Worked example: searching crystals of space group Amm2 that contain oxygen for a given density

Problem: which of 10 crystals of space group Amm2 that contain oxygen has a density of 7.2 g/cm³, within 0.1 g/cm³? The density is calculated for one candidate at a time with PBEsol in CP2K 2026.2. The candidates, with their known mean atomic mass, are:

```
candidate,mean atomic mass (u)
K2TaNbO6,45
Ba2Sr2RuMoO8,55
SrZr2PbO6,57
Hf3SnO8,65
RbNbO3,45
Zr3TiO8,37
SrTiO3,37
KNbO3,36
BaTiO3,47
GeSnO3,48
```

Among crystals of space group Amm2 that contain oxygen, earlier results show that the density is mostly higher where the mean atomic mass is higher. This rule guides the search.

To start, we take KNbO3, which gives 4.6 g/cm³. To bring the value up, the next candidate has a higher mean atomic mass: Ba2Sr2RuMoO8 (55 u). It returns 6.3 g/cm³. A straight line through the last two results puts the target at a mean atomic mass of about 65 u. Of the remaining candidates, Hf3SnO8 (65 u) comes nearest and gives 9.8 g/cm³. Drawing a straight line through the last two points suggests a mean atomic mass of roughly 58 u. We take SrZr2PbO6, with 57 u, and obtain 6.6 g/cm³. Taken together, the results so far and the rule that guided the search place the wanted crystal at a mean atomic mass between 57 u and 65 u. None of the untried candidates falls in that interval, so the search ends here without a match. The closest result was that of SrZr2PbO6, at 6.6 g/cm³.